## Finding a crystal with a specified shear modulus among crystals of space group P4/mmm

Which of 10 crystals of space group P4/mmm reaches a shear modulus of 47.9 GPa, within 3.0 GPa? We answer by computing candidates in turn with SevenNet-0 in SevenNet.

Previous calculations provide the volume per atom for all candidates. The table below collects them.

<table>
<tr><th>candidate</th><th>volume per atom (Å³)</th></tr>
<tr><td>PdPt</td><td>15.56</td></tr>
<tr><td>ZnFeCo2</td><td>11.62</td></tr>
<tr><td>Sr3HfSn2O9</td><td>14.02</td></tr>
<tr><td>ZnCdSn2O4</td><td>14.34</td></tr>
<tr><td>SrCa6Pb</td><td>39.06</td></tr>
<tr><td>YVRu2</td><td>16.51</td></tr>
<tr><td>Fe2CoPd</td><td>12.75</td></tr>
<tr><td>InAg2Ge</td><td>19.89</td></tr>
<tr><td>Mg2HfTiO6</td><td>12.41</td></tr>
<tr><td>Mn2FeCo</td><td>11.24</td></tr>
</table>

In earlier results for crystals of space group P4/mmm, a larger volume per atom usually accompanies a lower shear modulus. Candidates are chosen with this in mind. We start with Mg2HfTiO6, which gives 71.8 GPa. Since the value is above the target, we try InAg2Ge, with a larger volume per atom of 19.89 Å³. This gives 2.4 GPa. We draw a straight line through the last two results. It places the target near a volume per atom of 14.99 Å³. The nearest remaining candidate, PdPt at 15.56 Å³, gives 46.3 GPa. The search is complete after three runs, as this crystal meets the target within the tolerance.